Here we search for the biaxial strain in the (100) plane that gives MnFe11Pd2Pt2 (Amm2) a density of 10.634 g/cm³, within 0.010 g/cm³, using PBEsol in VASP 6.6.1. Only the settings -2.4, -1.6, -0.8 and 0 % are available for runs.

The search begins at 0 %, which gives 10.577 g/cm³.
Because stretching a crystal usually lowers its density, a value that is too low points to -1.6 %. That run gives 10.700 g/cm³.
From the last two runs, a linear estimate puts the target at about -0.74 %. At -0.8 %, the nearest available setting, the result is 10.637 g/cm³.
This meets the target within the tolerance, and the search ends.